### Search among crystals of space group R-3m that contain palladium for a given longitudinal speed of sound

This search covers 11 crystals of space group R-3m that contain palladium, and the aim is a longitudinal speed of sound of 4.20 km/s within 0.03 km/s. Candidates are calculated one by one with EAM in LAMMPS. Each candidate's volume per atom, known from earlier calculations, appears in the following table.

```
candidate  volume per atom (Å³)
Ni2PdPt                   12.89
Co3Pd                     12.28
AuPd4                     15.18
PdPt3                     14.91
FePd4                     14.17
Co2NiPd                   12.22
Co4Ag3Pd                  13.99
Ni3Pd                     12.10
Co2Ni4Pd                  11.67
CoNi3Pd4                  13.20
Co4AgPd3                  13.46
```

Earlier results for crystals of space group R-3m that contain palladium show that those with a larger volume per atom mostly have a lower longitudinal speed of sound, and this guides the choice.

A first calculation, for Co4Ag3Pd, yields a longitudinal speed of sound of 4.92 km/s. Since the result is above the target, the next candidate has a larger volume per atom. The choice is AuPd4 (15.18 Å³), which gives 4.21 km/s. Thus the crystal being looked for is found after two runs.